At what pressure does the phonon-limited electron mobility at 300 K of Li2Te (antifluorite) equal 157 cm²/(V s) to within 5 cm²/(V s)? This is determined by PBEsol calculations in Quantum ESPRESSO 7.5. The mobility also draws on other calculations: HSE06 bands from VASP, and GGA electron–phonon couplings from Quantum ESPRESSO. Runs can be performed at 0, 1.5, 3 and 4.5 GPa, and at no other setting.

At 0 GPa the calculation yields 126 cm²/(V s).

An extreme setting was used first and gave a value below the target. The search is thus confined to the settings on the opposite side, of which 1.5 GPa is taken next. It yields 157 cm²/(V s).

The result lies within the tolerance, so the search ends here.